### Worked example: the pressure at which MgZnSi2N4 (Pc) reaches a given volume per atom

The task is to find the pressure at which MgZnSi2N4 (Pc) has a volume per atom of 9.89 Å³, within 0.04 Å³. Each trial is an r2SCAN+rVV10 calculation in the unnamed code. We are restricted to the settings 0, 5, 10 and 20 GPa, since runs are possible at these and at no others.

The opening run is made at 0 GPa, and it returns 10.38 Å³. As the current value is too high and pressure lowers the volume per atom, the search moves to 5 GPa. This gives 10.14 Å³.

A straight line through the last two runs reaches the target at about 10.2 GPa. The nearest available setting is 10 GPa, which gives 9.92 Å³. The value is now close enough to 9.89 Å³, and no further runs are needed.